We want the biaxial strain in the (111) plane at which the in-plane stress of SiC (zinc blende) reaches -3.466 GPa, within 0.600 GPa. Tersoff calculations in LAMMPS 22 Jul 2025 answer this. Only a fixed set of settings is available: -1, -0.5, +0.5 and +1 %.

At +1 % the calculation gives 5.846 GPa. Here more stretching needs more tensile stress. Our result is too high, so -0.5 % is the sensible next step. It yields -3.111 GPa. We are within the tolerance now, and the search stops after two runs.